# Matching a target maximum zone-centre phonon frequency without LO shift within a set of crystals that contain platinum

Which of 9 crystals that contain platinum has a maximum zone-centre phonon frequency without LO shift of 156.7 cm⁻¹, within 7.0 cm⁻¹? Candidates are calculated one after another with PET-OMAD-S, run in UPET. Known in advance for all candidates is the mean atomic mass, given in the following table.

| candidate | mean atomic mass (u) |
|---|---|
| TaPt (P4/mmm) | 188.01 |
| PdPtSi (half-Heusler) | 109.86 |
| LuPt3 (Cu3Au type) | 190.05 |
| Ta2PtRu (I4/mmm) | 164.51 |
| PtPbTeSe (R3m) | 152.21 |
| Zn2Pt (antifluorite) | 108.61 |
| Al3Pt2 (P-3m1) | 94.22 |
| Ti3PtGe4 (Pm) | 78.65 |
| Pd2PtBi3 (R-3c) | 172.48 |

Earlier results for crystals that contain platinum show that those with a higher mean atomic mass mostly have a lower maximum zone-centre phonon frequency without LO shift. This was used to guide the choice. For PdPtSi, taken first, the maximum zone-centre phonon frequency without LO shift is 326.0 cm⁻¹. The value lies above the target. A higher mean atomic mass is therefore sought, and TaPt, at 188.01 u, gives 159.5 cm⁻¹. With this, a crystal matching the target of 156.7 cm⁻¹ is identified. The search ends here.